We look for the pressure that gives HfSn3SeS7 (P3m1) a band gap of 0.57 eV, within 0.01 eV, using rev-vdW-DF2 calculations in CP2K. These calculations start from structures that had already been relaxed with PBE+D3(BJ). The available runs cover 0, 1.5, 3, 4.5 and 6 GPa and nothing in between.

The search opens at 0 GPa, where the result is 0.62 eV.

The search began at one boundary of the settings, where the value proved too high. Moving to the only side left, it tries 1.5 GPa and finds 0.57 eV.

With the target reached within the tolerance, no further runs are needed. In total the search took two runs.